Calculations with LDA in GPAW are performed on one candidate at a time to find which of 12 crystals that contain gallium has a minimum direct gap of 1.178 eV, within 0.100 eV.

The following table lists the candidates together with their mean nearest-neighbour distance, taken from earlier calculations.

```
candidate	structure	mean nearest-neighbour distance (Å)
GaInAsP	R3m	2.416
ScAlGaN3	Imm2	2.060
GaN	zinc blende	1.956
GaN	rock salt	2.104
Ga3As2P	Cc	2.384
GaAl3N4	I-42m	1.891
AlGaIn2O6	P-6m2	1.953
Ga3InP4	I-42m	2.373
Al5GaAs6	Pmm2	2.439
Ga2Ge2O5	P-3m1	2.107
GaS	P6_3mc	2.326
AlGaIn2Sb4	P-42m	2.675
```

Among crystals that contain gallium, a larger mean nearest-neighbour distance has been found in earlier results to go mostly with a smaller minimum direct gap, and the selection was guided accordingly.

1. The first candidate is GaS, for which a minimum direct gap of 1.569 eV is obtained.
2. To lower the result, a crystal with a larger mean nearest-neighbour distance is selected: Al5GaAs6 (2.439 Å). Its calculation yields 1.301 eV.
3. This result is too high, so a crystal with a larger mean nearest-neighbour distance is taken next: AlGaIn2Sb4, with a mean nearest-neighbour distance of 2.675 Å. It gives 0.145 eV.

No further crystal was identified. From the results obtained so far and the rule used to guide the search, the desired crystal is expected to have a mean nearest-neighbour distance between 2.439 Å and 2.675 Å, yet none of the remaining candidates falls in this interval. The closest value was found for Al5GaAs6, at 1.301 eV.